### Dependence of the volume per atom of AlInAs2 (P-4m2) on biaxial strain in the (001) plane

The biaxial strain in the (001) plane is sought at which AlInAs2 (P-4m2) has a volume per atom of 26.17 Å³, with a tolerance of 0.05 Å³. Calculations with PBE in VASP decide the question. Only the settings -1, 0, +1 and +2 % can be computed.

Starting at 0 %, the result is 26.34 Å³. The setting -1 % is chosen next, since the value so far is too high and stretching a crystal usually gives it more volume. The calculation at -1 % gives 26.08 Å³. None of the available settings gives a result within the tolerance of the target value. The results for -1 % and 0 %, which are neighbours, enclose 26.17 Å³. The closer one belongs to -1 % and amounts to 26.08 Å³. Linear interpolation places the target at about -0.7 %.